Screening of films with (010) faces for a given minimum direct gap

This report covers a search among 11 films with (010) faces for a minimum direct gap of 0.699 eV within 0.100 eV. Each candidate is calculated separately with LDA in CP2K.

Earlier calculations give the following values of mean nearest-neighbour distance for the candidates.

```json
[
  {"candidate": "Ge2TeS(010)", "crystal structure": "Cm", "film": "10.0 Å", "mean nearest-neighbour distance (Å)": 2.4865},
  {"candidate": "AlGa2As3(010)", "crystal structure": "Imm2", "film": "12.1 Å", "mean nearest-neighbour distance (Å)": 2.4190},
  {"candidate": "Sc2InN3(010)", "crystal structure": "Immm", "film": "9.1 Å", "mean nearest-neighbour distance (Å)": 2.1945},
  {"candidate": "SnPb4Se5(010)", "crystal structure": "R-3m", "film": "4.3 Å", "mean nearest-neighbour distance (Å)": 2.7554},
  {"candidate": "GaIn2As3(010)", "crystal structure": "Imm2", "film": "12.6 Å", "mean nearest-neighbour distance (Å)": 2.5038},
  {"candidate": "KClO3(010)", "crystal structure": "–", "film": "8 Å, O at the surface", "mean nearest-neighbour distance (Å)": 1.7309},
  {"candidate": "TiO2(010)", "crystal structure": "Pbca", "film": "9.3 Å", "mean nearest-neighbour distance (Å)": 1.8350},
  {"candidate": "Al4Ga3In2N9(010)", "crystal structure": "–", "film": "14 Å, In at the surface", "mean nearest-neighbour distance (Å)": 1.9114},
  {"candidate": "K3S2Cl3O7(010)", "crystal structure": "–", "film": "8 Å, S at the surface", "mean nearest-neighbour distance (Å)": 1.7939},
  {"candidate": "Zn3Hg2SeS4(010)", "crystal structure": "Imm2", "film": "5.9 Å", "mean nearest-neighbour distance (Å)": 2.3369},
  {"candidate": "GeSnS2(010)", "crystal structure": "Cm", "film": "3.9 Å", "mean nearest-neighbour distance (Å)": 2.4759}
]
```

In earlier results for films with (010) faces, mean nearest-neighbour distances and minimum direct gaps mostly moved in opposite directions: a larger mean nearest-neighbour distance, a smaller minimum direct gap. This trend guides the selection here.

1. The search begins with K3S2Cl3O7(010), for which the result is 3.367 eV.
2. Too high. Moving to a larger mean nearest-neighbour distance, Ge2TeS(010) (2.4865 Å) is calculated and yields 0.740 eV.

The value agrees with 0.699 eV within tolerance, which identifies this crystal as the one being searched for.